# Dependence of the film height of Al2SeS (single layer) on biaxial strain in its plane

For Al2SeS (single layer), we seek the biaxial strain in its plane giving a film height of 4.81 Å, with a tolerance of 0.01 Å, from MACE-MPA-0 calculations carried out in MACE 0.3.16. Calculations are available only at -2, -1, 0, +1 and +2 %.

The calculation at 0 %, the starting point, gives 4.77 Å. With the value too low and only one point available, the direction is unclear. A second run at +1 % gives 4.73 Å.

The linear estimate from the last two runs places the target near -1.0 %. We run at -1 %, the closest available setting, and obtain 4.81 Å. This result lies within the tolerance, which ends the search after three runs.

The table below lists every run described above, in chronological order.

```
strain (%)  height (Å)
0                 4.77
1                 4.73
-1                4.81
```